The task is to find, among 9 films that contain phosphorus, a crystal with an electron affinity of 3.3 eV. The tolerance is 0.1 eV. The calculations use PBE in CP2K 2026.2, one candidate at a time. We already have the band gap of each candidate from earlier calculations. The values are as follows.

```
candidate,crystal structure,film,band gap (eV)
Al3PN2(110),Cmc2_1,5.0 Å,2.0
B2PN(11-20),P3m1,8.7 Å,0.9
GaInP2(11-20),P3m1,6.1 Å,1.1
Al2GaAs2P(11-20),P3m1,7.9 Å,1.2
In3SbAsP(010),Imm2,8.9 Å,0.6
Li3PSe2S2(110),Fmm2,5.8 Å,2.2
Al6AsP4N(100),–,"8 Å, N at the surface",1.4
In2AsP(11-20),R3m,8.6 Å,1.0
Li4PCl(11-20),R-3m,4.2 Å,1.6
```

Earlier results for films that contain phosphorus help here. In them, band gap and electron affinity mostly move in opposite directions. The choice of candidate follows from this.

We start with GaInP2(11-20). The calculation gives 4.4 eV.

This result is too high. A crystal with a larger band gap is tried next. That is Al3PN2(110), with a band gap of 2.0 eV. It gives 4.0 eV.

Since the result is too high, the next candidate has a larger band gap. It is Li3PSe2S2(110), whose band gap is 2.2 eV. The calculation gives 3.3 eV.

This is within the tolerance of the target. This crystal is the one we were looking for.